## Search over pressure for a chosen density of Cu3Ru5 (Im-3m)

Which pressure gives Cu3Ru5 (Im-3m) a density of 11.365 g/cm³, within 0.020 g/cm³? Each run is a PBEsol calculation in VASP 6.6.1. Only the settings 0, 2, 4, 6 and 8 GPa are open for runs.

Initial setting 6 GPa gives 11.453 g/cm³.

The value so far is too high. Since pressure raises the density, the next setting is 4 GPa, which gives 11.372 g/cm³. That is near enough to 11.365 g/cm³, so the search ends after two runs.